Selecting among crystals that contain silicon a crystal with a chosen minimum direct gap

In this example we ask which of 15 crystals that contain silicon has a minimum direct gap of 3.71 eV, within 0.20 eV. The minimum direct gap is calculated for one candidate at a time, using LDA in FLEUR. It should be mentioned that the crystal structures were taken from an earlier relaxation with PBEsol.

For every candidate the mean atomic mass is already known, as listed in the following table.

```
candidate              mean atomic mass (u)
SiC (wurtzite)                         20.0
TiSiO4 (Cmmm)                          23.3
SiO2 (P3_221)                          20.0
GeSiC2 (R3m)                           31.2
Si2SnC3 (P3m1)                         35.2
TiPtSi (half-Heusler)                  90.3
ZrSi3O8 (Cmmm)                         25.3
RuSi (P2_13)                           64.6
MgSiSb2 (I-42d)                        74.0
HfZn2SiO6 (R3)                         43.3
MgSiO3 (R-3)                           20.1
HfSiC2 (R3m)                           57.6
ZnSiN2 (P3m1)                          30.4
SiGe2 (P3m1)                           57.8
SiC (zinc blende)                      20.0
```

It helps to know a trend seen in earlier results for crystals that contain silicon: a higher mean atomic mass usually comes with a smaller minimum direct gap. We rely on this trend when picking candidates.

1. For the first run we choose MgSiO3, and obtain 6.14 eV.
2. The result lies above the target. We therefore turn to HfZn2SiO6, which has a higher mean atomic mass of 43.3 u, and obtain 3.62 eV.

Its value matches the target of 3.71 eV within the tolerance, so this crystal is the one we sought.